### Target minimum direct gap within crystals that contain germanium

Among 9 crystals that contain germanium, one with a minimum direct gap of 1.67 eV within 0.09 eV is sought. PBEsol calculations in VASP, one candidate at a time.

Each candidate's mean nearest-neighbour distance is already known from earlier calculations:

| candidate | structure | mean nearest-neighbour distance (Å) |
|---|---|---|
| ZrSiGe2O8 | Cmmm | 1.87 |
| WGeO5 | Pm | 1.85 |
| Ba2GeO4 | I4/mmm | 2.15 |
| KGe2BiO6 | I-42m | 2.03 |
| Mg3Ge2O7 | Cmc2_1 | 1.92 |
| Ge3Pb5O8 | Imm2 | 2.13 |
| ZrPdGe | half-Heusler | 2.64 |
| Ti3GeO8 | P3m1 | 1.78 |
| Zr4PdPt3Ge4 | P-43m | 2.65 |

In earlier results for crystals that contain germanium, mean nearest-neighbour distances and minimum direct gaps mostly move in opposite directions: a larger mean nearest-neighbour distance usually means a smaller minimum direct gap. This guides the choice.

For Ge3Pb5O8, the first candidate, minimum direct gap is 1.00 eV.

Since the result falls short, the next pick has a smaller mean nearest-neighbour distance: Mg3Ge2O7 at 1.92 Å, yielding 3.29 eV.

A straight line through the last two results gives a mean nearest-neighbour distance of about 2.07 Å. The nearest candidate left, KGe2BiO6 with 2.03 Å, gives 1.17 eV.

Search ended without a match after three runs. The results so far and the search rule place the wanted mean nearest-neighbour distance between 1.92 Å and 2.03 Å, but no untried candidate falls in that range. Closest result: KGe2BiO6, with 1.17 eV.